# Tuning of SiGe (Pmma) toward a target ionisation energy by means of the thickness of a hydrogen-capped film with (001) faces

For SiGe (Pmma), the thickness of a hydrogen-capped film with (001) faces is sought at which an ionisation energy of 4.861 eV is obtained, with a tolerance of 0.040 eV. All runs were carried out with HSE06@PBE in GPAW 26.7.0. The structures used here were obtained from a previous relaxation with PBE. Runs can be carried out at 5.6, 11.2, 16.8 and 22.4 Å and at no other settings.

The search is started at 5.6 Å, which yields 5.649 eV.

A value that was too high was obtained at the extreme setting used first, so that only one side of the range was left to be searched. The calculation with 11.2 Å gave 5.155 eV.

Since the last step was in the right direction but insufficient, the setting is moved on to 16.8 Å, giving 4.946 eV.

The previous step went in the right direction but not far enough. The next calculation is therefore performed further on, at 22.4 Å, and gives 4.846 eV.

This is within the tolerance of the target, 4.861 eV, and the search was ended after four runs.